## Screening sheets that contain tellurium by interlayer binding energy

Which of the 9 sheets that contain tellurium reaches an interlayer binding energy of 0.599 J/m², within 0.010 J/m², follows from calculations with PBE+D3(BJ) in GPAW, run for one candidate at a time. Earlier calculations provide the layer spacing of every candidate. The table shows these values.

| candidate | form | layer spacing (Å) |
|---|---|---|
| PtTeSe | parallel, Te over Te | 4.99 |
| Sb2Te2Se | turned 180°, Se over Sb | 9.95 |
| WTeSe | parallel, Te over Se | 7.30 |
| MnBi2Te4 | parallel, Te over Te | 14.58 |
| SbAsTeSe2 | parallel, Se over Se | 10.42 |
| TiTeSe | parallel, Se over Ti | 6.50 |
| InSbTeSe2 | parallel, Te over a deeper Se | 9.51 |
| In2Te3 | parallel, Te over a deeper Te | 9.38 |
| GaTlTeSe | parallel, Te over a hollow | 8.24 |

Earlier results for sheets that contain tellurium show that those with a larger layer spacing mostly have a lower interlayer binding energy. This guides the choice of candidates. A calculation for MnBi2Te4, the first candidate, gives an interlayer binding energy of 0.245 J/m². The value is too low, so GaTlTeSe, with a smaller layer spacing of 8.24 Å, comes next and gives 0.337 J/m². Since the value lies below the target, the search picks PtTeSe, whose layer spacing of 4.99 Å is smaller. It gives 0.721 J/m². By a linear estimate, the target corresponds to a layer spacing of about 6.02 Å. Of the candidates left, TiTeSe with 6.50 Å comes closest and returns 0.479 J/m². The search ends without a match. The results so far and the rule that guides the search place the wanted crystal at a layer spacing between 4.99 Å and 6.50 Å, but no untried candidate falls in that range. The closest result belongs to TiTeSe, at 0.479 J/m².